I want to find the share of Te replaced by S at which the density of Bi2Te2Se (P2/m) reaches 7.3 g/cm³, within 0.1 g/cm³, using PBE+D3(BJ) calculations in GPAW. For this, I am restricted to runs at 0, 25, 50, 75 and 100 %.

Run 1 at 25 %: 7.7 g/cm³. That is too high, and one run does not tell me which way to go, so I made a second run at 75 %. It gives 7.3 g/cm³. Close enough to 7.3 g/cm³. Search done.